We look for a maximum zone-centre phonon frequency without LO shift of 389 cm⁻¹, within 30 cm⁻¹, among 8 crystals of space group Imm2. The candidates are calculated one after the other with PET-MAD-S 1.6+D3(BJ), run in UPET. The mean atomic mass is already known for every candidate. It is listed below.

```
candidate   mean atomic mass (u)
GaB3N4                      19.8
GaIn4As5                    90.4
Al4GaP5                     33.3
AlB7As8                     43.9
Ta2Nb4AsP5                  80.3
TaNbBi2                    173.0
AlGa2Sb3                    88.6
Cd2HgTe2Se                 126.6
```

A trend from earlier results guides the choice. Among crystals of space group Imm2, those whose mean atomic mass is higher mostly have a maximum zone-centre phonon frequency without LO shift that is lower.

We start the search with AlGa2Sb3 and obtain 321 cm⁻¹.

That is too low, so next we pick a crystal with a lower mean atomic mass: AlB7As8, at 43.9 u. It gives 1006 cm⁻¹.

A linear estimate from the last two results points to a mean atomic mass of about 84.2 u. Among the remaining crystals, Ta2Nb4AsP5 is closest at 80.3 u, and it yields 370 cm⁻¹.

This is within the tolerance of the target, so this crystal is the one we were looking for.